Using PBEsol in VASP 6.6.1, we calculate the net spin moment per atom of 13 crystals of four elements, one at a time, until we find one at 0.25 μB within 0.05 μB. From earlier calculations, we already know the density of states near the Fermi level of each candidate. The table below lists these values.

| candidate | DOS within 0.2 eV of the Fermi level (states/eV per atom) |
|---|---|
| LaY2TiO6 (P3m1) | 0.210 |
| Mn2GaCdNi4 (R-3m) | 0.735 |
| MnFeNi5Pd (Immm) | 0.771 |
| LaTi2FeO6 (I-42m) | 0.511 |
| RbV2SbO6 (I-42m) | 0.421 |
| In2Co3Ag3Bi2 (Pmm2) | 0.535 |
| Sr2CoNiO6 (P4/mmm) | 0.835 |
| MnGaFeCo (F-43m) | 0.992 |
| La2HfNiO6 (P4/mmm) | 0.170 |
| Mn2CdPdSb2 (R3m) | 0.517 |
| Zn2CdCuO4 (P3m1) | 0.520 |
| La2MnFeSi2 (P-4m2) | 1.050 |
| Fe2Sb2P3Cl3 (Pmm2) | 0.602 |

We can use what earlier results tell us about crystals of four elements. In these, the ones with a higher density of states near the Fermi level mostly also have a larger net spin moment per atom, and this steers the search. Our first calculation is for La2HfNiO6, with a result of 0.06 μB. That is too low, so next we take a crystal with a higher density of states near the Fermi level: LaY2TiO6, whose density of states near the Fermi level is 0.210 states/eV per atom. It gives 0.10 μB. We are too low, which points to a crystal with a higher density of states near the Fermi level. With 0.421 states/eV per atom, RbV2SbO6 fits, and it gives 0.05 μB. With RbV2SbO6 we ended up further from the target, contrary to the rule of thumb. Clearly density of states near the Fermi level does not decide everything, and we continue. We are too low, which points to a crystal with a higher density of states near the Fermi level. With 0.535 states/eV per atom, In2Co3Ag3Bi2 fits, and it gives 0.25 μB. That makes this crystal the one we wanted, and the search is done.